Zn2SeS (P-4m2): the share of Zn replaced by Mn that gives a chosen gap between filled and empty levels

For Zn2SeS (P-4m2), the share of Zn replaced by Mn is sought at which the gap between filled and empty levels equals 0.921 eV to within 0.020 eV. The runs use PBEsol in VASP 6.6.1. Calculations can be done at 0, 6.25, 12.5 and 25 % and at no other setting.

A first calculation at 6.25 % yields 1.264 eV.

Too high as it stands, the result leaves the direction open, so a second run is made at 25 %, giving 0.933 eV.

The search ends here, after two runs: 25 % gives 0.933 eV, close enough to 0.921 eV.